## Screening of crystals of space group P-6m2 for a wanted transverse speed of sound

Among 12 crystals of space group P-6m2, one with a transverse speed of sound of 4.178 km/s, within 0.100 km/s, is sought. The transverse speed of sound is calculated for one candidate after another with PBEsol in VASP.

The table below lists the mean nearest-neighbour distance of the candidates as known from earlier calculations.

| candidate | mean nearest-neighbour distance (Å) |
|---|---|
| Na2Be2SbAs | 2.59 |
| Li2Be2SbAs | 2.49 |
| NbW2CN2 | 2.19 |
| TiV2CN2 | 2.08 |
| K2Be2SbAs | 2.71 |
| TiCo6Mo | 2.44 |
| Al3Ir | 2.62 |
| NaSr2AsI2 | 3.17 |
| CsCdCO3F | 1.84 |
| Y4AsPSe3 | 2.79 |
| CuRu5 | 2.60 |
| KSnPBr2 | 2.78 |

Earlier results for crystals of space group P-6m2 indicate that a larger mean nearest-neighbour distance mostly comes with a lower transverse speed of sound, and the candidates are chosen with this in mind.

CuRu5 is calculated first and yields 3.563 km/s. The value lies below the target. The next candidate, TiCo6Mo, has a smaller mean nearest-neighbour distance (2.44 Å) and yields 3.847 km/s. A mean nearest-neighbour distance of about 2.25 Å is estimated for the target by a straight line through the last two points. NbW2CN2, with 2.19 Å, comes nearest and yields 4.330 km/s. The search ends without a match. The mean nearest-neighbour distance of the wanted crystal is placed between 2.19 Å and 2.44 Å by the results so far and by the rule that guided the search. None of the candidates not yet tried lies in that range. Closest was NbW2CN2, at 4.330 km/s.